The question is which biaxial strain in the (001) plane brings the volume per atom of ZrHf6N7 (C2/m) to 11.85 Å³, within 0.02 Å³. It is answered with PET-OMat-S in UPET. The data set covers 0, +0.8, +1.6 and +2.4 % and no other settings.

The search begins at 0 %, with a result of 11.72 Å³. The current value is too low. The next setting is +0.8 %, because stretching a crystal usually gives it more volume. The result is 11.84 Å³. Result: +0.8 %, with 11.84 Å³. This meets the target. The search used two runs.